### Finding the biaxial strain in the (001) plane at which SnS (Cmcm) reaches a target density

Sought: the biaxial strain in the (001) plane that brings the density of SnS (Cmcm) to 4.85 g/cm³, within 0.01 g/cm³. Each run uses r2SCAN in VASP. Only the settings 0, +1, +2 and +3 % are available for calculation, and no values in between can be run.

A first run at 0 % yields 5.08 g/cm³.

It is known that stretching a crystal usually lowers its density. Because the current value is too high, the next run used +2 % and obtained 4.93 g/cm³.

A straight line through the last two runs reaches the target at about +3.1 %. The nearest available setting, +3 %, gives 4.86 g/cm³.

This is within the tolerance. The search is complete after three runs.